Task: find the biaxial strain in the (001) plane at which the volume per atom of MoTe2 (P2_1/m) reaches 24.774 Å³, within 0.008 Å³. Calculations use LDA in CP2K. The calculations cover -2.4, -1.6, -0.8 and 0 %. No other settings are available.

The first run is at -2.4 %. It gives 24.638 Å³. The value so far is too low. Since stretching a crystal usually gives it more volume, the next setting is -1.6 %. It gives 24.717 Å³. A linear estimate puts the target near -1.02 %. The run at -0.8 %, the nearest available, gives 24.770 Å³. This is within the tolerance. The search ends after three runs.